## The volume per atom of ScAl3N4 (Pm-3m) as a function of strain along [110] under uniaxial stress: locating the target

The question for ScAl3N4 (Pm-3m) is at which strain along [110] under uniaxial stress its volume per atom reaches 9.55 Å³, within 0.01 Å³. We are answering it with PBE calculations in ABINIT 10.8.3. For now, the set of settings we can run is limited to 0, +1, +2 and +3 %.

First up is the run at 0 %, which gives 9.36 Å³. So far the result is too low. Since stretching a crystal usually gives it more volume, we moved to +2 % next, and that gave 9.49 Å³. From the last two points, a straight line hits the target at roughly +2.9 %. The closest setting on offer is +3 %, with a result of 9.55 Å³. With that inside the tolerance, we can stop. The search used three runs altogether.